Out of 12 crystals that contain yttrium, the goal is one with an elastic constant C33 of 347.5 GPa, within 8.0 GPa. Candidates are calculated one after another with MACE-MPA-0 in MACE 0.3.16.

For each candidate, the mean nearest-neighbour distance is known from earlier work. The table lists them.

| candidate | structure | mean nearest-neighbour distance (Å) |
|---|---|---|
| YNbSi4 | I4/mmm | 2.66 |
| YAgO2 | P-6m2 | 2.32 |
| YPbPS | P4/mmm | 2.88 |
| YMn2Ge2C | P4/mmm | 2.27 |
| Y3AlN4 | R-3m | 2.34 |
| LuYHg6 | R-3m | 3.09 |
| YMgNO | P4/mmm | 2.26 |
| NdYO3 | P3m1 | 2.33 |
| Y6MoO12 | R-3 | 2.12 |
| YInCu2O4 | P-3m1 | 1.95 |
| Y2ScGaN4 | R3m | 2.31 |
| KYCo2O6 | P4/mmm | 2.04 |

For crystals that contain yttrium, previous results suggest that the mean nearest-neighbour distance and the elastic constant C33 tend to move in opposite directions. So a candidate with a larger mean nearest-neighbour distance is likely to have a lower elastic constant C33.

The calculation for YPbPS, the first candidate, gives 146.0 GPa. That is too low, so the next candidate should have a smaller mean nearest-neighbour distance: YMgNO, with 2.26 Å. It gives 394.1 GPa. The linear estimate through the last two runs is a mean nearest-neighbour distance near 2.38 Å. The best match left is Y3AlN4, with 2.34 Å, giving 344.4 GPa. So this crystal is the one, found after three runs.